**The density of ZrTiO4 (P-4m2) as a function of pressure**

At which pressure does ZrTiO4 (P-4m2) reach a density of 5.8 g/cm³, within 0.1 g/cm³? We answer this with TPSS calculations in VASP. We can run at 0, 5, 10 and 20 GPa only.

Starting at 0 GPa, the calculation yields 5.3 g/cm³. So far the result is too low. Given that pressure raises the density, 10 GPa is the natural next step, and it gives 5.6 g/cm³. The linear estimate from the last two runs is about 16.7 GPa. At 20 GPa, the nearest setting available, the result is 5.8 g/cm³. The target of 5.8 g/cm³ is thus met within the tolerance after three runs.

Below is every run from this study, in chronological order.

\begin{tabular}{lr}
\hline
pressure (GPa) & density (g/cm³) \\
\hline
0 & 5.3 \\
10 & 5.6 \\
20 & 5.8 \\
\hline
\end{tabular}